Search over the thickness of a hydrogen-capped film with (311) faces for a target electron affinity of Ge (diamond)

The aim is an electron affinity of 3.1 eV for Ge (diamond), within 0.1 eV. The thickness of a hydrogen-capped film with (311) faces required is searched for with PBE in VASP 6.6.1. Calculations are available for 3.5, 5.2, 7 and 8.7 Å only.

The first calculation, at 8.7 Å, results in 3.7 eV. The first run was made at the extreme setting and gave a value that is too high, so only settings on one side remain. The next run, at 5.2 Å, gives 3.4 eV. The setting is moved on in the same direction to 3.5 Å, as the last step was too short. The result is 3.1 eV. This result lies within the tolerance, so no further runs are made.